# Screening crystals of four elements for a set minimum direct gap

We have 10 crystals of four elements and want one with a minimum direct gap of 3.555 eV, give or take 0.100 eV. Each candidate gets its own PBEsol calculation in SIESTA 5.4.2.

Earlier calculations already give the volume per atom of each candidate, listed below.

| candidate | structure | volume per atom (Å³) |
|---|---|---|
| Y2AlGaO6 | P-6m2 | 12.051 |
| Sr2HfSnO6 | I4/m | 13.476 |
| Zn2CdHgSe4 | P3m1 | 25.815 |
| ScTaSn2O6 | P4/mmm | 13.132 |
| Sr2LaTaO6 | R-3 | 15.079 |
| BaAlGeH | P3m1 | 20.846 |
| Li16Ta2N8O | R-3 | 9.722 |
| MgZnCdO3 | Imm2 | 13.317 |
| Si3Ge3SnC | Cm | 19.572 |
| Pb8Te3Se3S2 | Pm | 36.440 |

Earlier results for crystals of four elements show that those with a larger volume per atom mostly have a smaller minimum direct gap. This trend guides the choice of candidates.

Zn2CdHgSe4 goes first, with a minimum direct gap of 0.210 eV. That is too low, so we pick a crystal with a smaller volume per atom: Li16Ta2N8O, with 9.722 Å³. It gives 3.493 eV. This is the crystal the search is after, found after two runs.